Finding the biaxial strain in its plane that brings TlI (single layer) to a chosen ionisation energy

We look for the biaxial strain in its plane that brings the ionisation energy of TlI (single layer) to 6.303 eV, within 0.020 eV, using PBE0@PBE calculations in GPAW. The structures come from an earlier relaxation with r2SCAN+rVV10. We can compute the crystal only at 0, +1.5, +3 and +6 %.

The search opens at 0 % with a result of 6.035 eV. The search starts at an extreme setting, and the value there is too low. That leaves only one direction to go. Setting +3 % comes next and yields 6.303 eV. The value falls inside the tolerance around the target, which ends the search after two runs.